## Target distance to the site's neighbours of Ag2Pt3 (C2/m) reached through the share of Ag replaced by Cd

The share of Ag replaced by Cd at which the distance to the site's neighbours of Ag2Pt3 (C2/m) reaches 2.8216 Å, within 0.0004 Å, is sought by calculations with PBEsol in VASP. No settings other than 0, 8.33, 12.5 and 25 % were considered in the runs.

The search is started at 25 %, which gives 2.8269 Å. Since the value at the extreme setting was already too high, the search is limited to the settings on one side. 12.5 % is tried next and gives 2.8225 Å. The target is estimated at about 9.9 % by a straight line through the last two points. A run at 8.33 %, the nearest available setting, gives 2.8215 Å. With this, the tolerance is satisfied. In total, three runs were made.